Target: volume per atom of 18.076 Å³ for Ti3Sn (Cu3Au type), within 0.006 Å³. Setting to vary: biaxial strain in the (001) plane. Calculations with BEEF-vdW in VASP 6.6.1. We can compute at -1.6, -0.8, 0, +0.8 and +1.6 % and at no other settings.

Run 1, at +1.6 %, gives 18.110 Å³. The result is too high. From physics, stretching a crystal usually gives it more volume. So the search goes to +0.8 %. It gives 18.105 Å³. Step helped, but too small. Continued to -0.8 %. Value: 18.038 Å³. By a straight line through the last two points, the target lies at about +0.11 %. The run at 0 %, the closest setting available, gives 18.079 Å³. This is within the tolerance of the target. The search ends.